Using EAM in LAMMPS, I searched for the pressure at which Al7Cu (C2/m) has a mean nearest-neighbour distance of 2.681 Å, with a tolerance of 0.002 Å. It should be said that runs could only be carried out at 0, 1.5, 3 and 6 GPa, and no intermediate settings were considered.

I started at 0 GPa, which gives 2.696 Å.

It is known that pressure usually brings the atoms closer together. As the result up to this point was too high, this pointed towards 3 GPa, which gave 2.678 Å.

The results at 0 GPa and 3 GPa are on either side of the target, so 1.5 GPa was chosen next. This gives 2.686 Å.

Although 2.681 Å falls between the results for the adjacent settings 1.5 GPa and 3 GPa, neither result is within the tolerance, so no suitable setting was found. The best available is 3 GPa, which gives 2.678 Å. A linear estimate between the two places the target at about 2.4 GPa.